Search over strain along [110] under uniaxial stress for a target density in CaO (rock salt)

At which strain along [110] under uniaxial stress does CaO (rock salt) reach a density of 3.467 g/cm³, to within 0.005 g/cm³? This is settled by PET-OMAD-S calculations run in UPET 0.3.1. Runs can be done at -2.4, -1.2, 0, +1.2 and +2.4 % only.

A first run is made at 0 % and gives 3.441 g/cm³. Current result is too low, and stretching a crystal usually lowers its density. That points to -2.4 %, which comes out at 3.488 g/cm³. From the last two runs, a linear estimate gives roughly -1.3 %. The closest setting that can be run is -1.2 %, and it yields 3.464 g/cm³. That is within tolerance, so the search stops here.

Runs so far, in chronological order:

```
strain (%),density (g/cm³)
0,3.441
-2.4,3.488
-1.2,3.464
```